The question is which biaxial strain in the (001) plane brings the band gap of Sc2AlIn3N6 (Cm) to 1.270 eV, within 0.010 eV. Calculations with PBE in VASP answer it. Runs are available only at -3.6, -2.4, -1.2 and 0 %.

Run 1 at 0 % yields 1.127 eV.

The first run used the setting at one end of the range, and its value came out too low. That leaves only the settings on one side, so -2.4 % is tried next. It gives 1.277 eV.

This meets the target of 1.270 eV within tolerance, so no further runs are needed.